The search looked for a work function of 5.820 eV, within 0.100 eV, among 8 films that contain sulfur. Each candidate was calculated in turn in GPAW 26.7.0 at the PBEsol level.

Below, each candidate is listed with its mean nearest-neighbour distance, taken from earlier calculations.

| candidate | crystal structure | film | mean nearest-neighbour distance (Å) |
|---|---|---|---|
| YS(001) | rock salt | 21.8 Å | 2.6860 |
| ScCu2PS2(100) | I4/mmm | 3.7 Å | 2.2666 |
| CrCuS2(11-20) | R3m | 3.5 Å | 2.2213 |
| HfTiS4(010) | Cmmm | 4.2 Å | 2.4171 |
| AgBiS2(11-20) | R-3m | 6.0 Å | 2.6346 |
| Hf2S(10-10) | P6_3/mmc | 8.7 Å | 2.5491 |
| YTi2S4I(101) | P4/mmm | 12.4 Å | 2.4018 |
| ScS(110) | rock salt | 3.6 Å | 2.4373 |

The choice of candidates followed earlier results for films that contain sulfur, in which a larger mean nearest-neighbour distance mostly came with a smaller work function.

The calculation for Hf2S(10-10), the starting candidate, gave 3.951 eV. The result was too low, so a crystal with a smaller mean nearest-neighbour distance was taken next: ScCu2PS2(100), whose mean nearest-neighbour distance is 2.2666 Å. It gave 5.796 eV. The crystal therefore met the requirement, and the search stopped here.